# Locating the share of N replaced by C at which Zr3HfN4 (C2/m) reaches a target lattice parameter a

The target is a lattice parameter a of 10.777 Å for Zr3HfN4 (C2/m), with a tolerance of 0.009 Å. We vary the share of N replaced by C and calculate each setting with r2SCAN in VASP. Only the settings 0, 6.25, 12.5 and 25 % can be computed, and the search is restricted to these values.

At 25 %, the first calculation gives 10.799 Å.
Because the first run already sat at the end of the range and came out too high, every remaining setting lies on one side of it. We therefore continued with 12.5 % and obtained 10.752 Å.
This search finds no suitable setting. The results for 12.5 % and 25 % lie on opposite sides of 10.777 Å, and neither is within the tolerance. The nearer is 25 %, at 10.799 Å. If the result changes linearly between them, the target corresponds to about 19.1 %.